To find the number of layers giving InS (R-3m) a band gap of 1.96 eV (tolerance 0.03 eV), a series of HSE06+D3 calculations was run in VASP 6.6.1. Permitted settings for the runs: 1, 2, 3 and 4 layers.

At 2 layers, the calculated value is 2.23 eV. The value is too high, and the direction of change is not yet known, so a second run is made at 1 layer, giving 2.63 eV. The previous step led away from the target, so 3 layers, on the other side, is tried next. The result is 2.06 eV. The last step went in the right direction but not far enough, so the next run is at 4 layers. It gives 1.95 eV. This meets the target of 1.96 eV within the tolerance, and the search stops here.

The runs described above are listed below in the order in which they were performed.

<table>
<tr><th>layers</th><th>band gap (eV)</th></tr>
<tr><td>2</td><td>2.23</td></tr>
<tr><td>1</td><td>2.63</td></tr>
<tr><td>3</td><td>2.06</td></tr>
<tr><td>4</td><td>1.95</td></tr>
</table>